At what biaxial strain in the (0001) plane does the mean nearest-neighbour distance of SrRu2O6 (P-31m) reach 1.960 Å, to within 0.001 Å? Calculations with LDA in the unnamed plane-wave code answer the question. The choice is limited, as the calculations can be carried out only at -4.5, -3, -1.5 and 0 %.

The opening run is made at 0 % and returns 1.974 Å.

So far the value is too high. Since stretching a crystal usually moves its atoms apart, the next setting to try is -3 %, which gives 1.962 Å.

We are heading the right way but have not gone far enough, so -4.5 % comes next. It gives 1.959 Å.

The result is within the tolerance, so the search finishes after three runs.

An interpolation between the runs places the exact value of 1.960 Å at about -4.00 %.